**Matching a wanted volume per atom within crystals that contain carbon**

I wanted to find, among 9 crystals that contain carbon, one with a volume per atom of 10.17 Å³ give or take 0.20 Å³. Each candidate was calculated in turn with PBE in VASP 6.6.1.

The table below gives the known mean atomic mass of each candidate.

| candidate | mean atomic mass (u) |
|---|---|
| Zn3C (Cu3Au type) | 52.0 |
| Sn4C (I-43m) | 97.4 |
| SiC (Cmm2) | 20.0 |
| Zr2SiC2 (Immm) | 46.9 |
| OsC2 (P6_3/mmc) | 71.4 |
| MoC2 (P6/mmm) | 40.0 |
| Hf3C2 (P6_3/mmc) | 111.9 |
| ReC6 (Im-3m) | 36.9 |
| LiPdC4 (P4/mmm) | 26.9 |

Earlier results for crystals that contain carbon suggest that the volume per atom is mostly larger when the mean atomic mass is higher. That guided my choice.

1. First I calculated OsC2 and got 14.69 Å³.
2. This is too high, so a crystal with a lower mean atomic mass is next: Zr2SiC2, with 46.9 u. It gives 12.86 Å³.
3. Since the value is too high, the next choice is LiPdC4, whose mean atomic mass is lower at 26.9 u. The result is 10.09 Å³.

So this crystal is the answer, after three runs.